Question: which of 11 crystals of three elements has an effective hole mass of 0.20 mₑ, within 0.04 mₑ? The effective hole mass is calculated with optB88-vdW in SIESTA, one candidate at a time. Earlier calculations give the band gap of each candidate:

| candidate | structure | band gap (eV) |
|---|---|---|
| ScGaN2 | R-3m | 1.539 |
| Al6AsP5 | Cm | 1.612 |
| GeSb2Se4 | R3m | 0.396 |
| Al5As3P2 | R3m | 1.554 |
| K2MgI4 | I4/mmm | 2.314 |
| Al3BiSb2 | I-4m2 | 0.624 |
| GaAgO2 | R-3m | 0.538 |
| ZnGeN2 | R-3m | 0.495 |
| Mg2ZnO3 | P-3m1 | 3.052 |
| LaScO3 | R-3c | 4.017 |
| Sc3AlN4 | Imm2 | 0.942 |

For crystals of three elements, earlier results suggest that the effective hole mass is mostly larger where the band gap is larger, so the choice follows the band gap.

The first candidate, GaAgO2, gives 0.81 mₑ. This is too high. The next candidate should have a smaller band gap. GeSb2Se4, at 0.396 eV, gives 0.22 mₑ. This crystal is the one the search was looking for.